This search looks for the strain along [111] under uniaxial stress that gives TiW (CsCl type) a transverse strain of −0.40 %, within 0.09 %. Each run is a calculation with r2SCAN in VASP. Runs were possible at a fixed set of values, namely -2.4, -1.2, +1.2 and +2.4 %.

A first run at −2.4 % returns 0.97 %.

So far the value is too high. Physics tells us that a crystal that is stretched in one direction usually shrinks across it. That points the search toward −1.2 %. The run there gives 0.46 %.

By a linear estimate, the target lies near +0.8 %. The next run uses the closest setting, +1.2 %. It returns −0.43 %.

This result is close enough to the target of −0.40 %. The search is over after three runs.